This search looks for a crystal with an electron affinity of 1.846 eV, within 0.100 eV, among 10 films that contain lithium. Each candidate in turn gets a PBE+D3 calculation in CP2K. The crystal structures come from a prior relaxation with PBE. For each candidate, earlier calculations supply the band gap, shown in the table that follows.

<table>
<tr><th>candidate</th><th>crystal structure</th><th>film</th><th>band gap (eV)</th></tr>
<tr><td>LiCuO(110)</td><td>I4/mmm</td><td>12.0 Å</td><td>1.520</td></tr>
<tr><td>LiMgH3(11-20)</td><td>R3c</td><td>5.0 Å</td><td>3.131</td></tr>
<tr><td>Na3Li3Sb2(11-20)</td><td>P3m1</td><td>5.1 Å</td><td>0.474</td></tr>
<tr><td>LiGaAsI(11-20)</td><td>R3m</td><td>10.4 Å</td><td>1.039</td></tr>
<tr><td>Li3P(11-20)</td><td>P6_3/mmc</td><td>10.6 Å</td><td>0.986</td></tr>
<tr><td>Cs2LiCl3(110)</td><td>Cmcm</td><td>12.6 Å</td><td>4.320</td></tr>
<tr><td>NaLiAl2S4(11-20)</td><td>P3m1</td><td>9.6 Å</td><td>2.233</td></tr>
<tr><td>CsLiBr2(100)</td><td>P4/nmm</td><td>10.5 Å</td><td>4.181</td></tr>
<tr><td>Li2O(111)</td><td>antifluorite</td><td>10.7 Å</td><td>3.310</td></tr>
<tr><td>Li4SiGeS6(010)</td><td>Cm</td><td>11.8 Å</td><td>2.408</td></tr>
</table>

The search draws on earlier results for films that contain lithium, which show that a larger band gap mostly comes with a smaller electron affinity.

A calculation on Li4SiGeS6(010) opens the search and returns 3.641 eV.

Too high, so we turn to Cs2LiCl3(110), whose band gap of 4.320 eV is larger. It gives 1.190 eV.

We next calculate CsLiBr2(100), whose band gap of 4.181 eV lies nearest to the estimate of about 3.808 eV from a straight line through the last two results. It gives 1.845 eV.

This meets the target of 1.846 eV, and the search stops after three runs.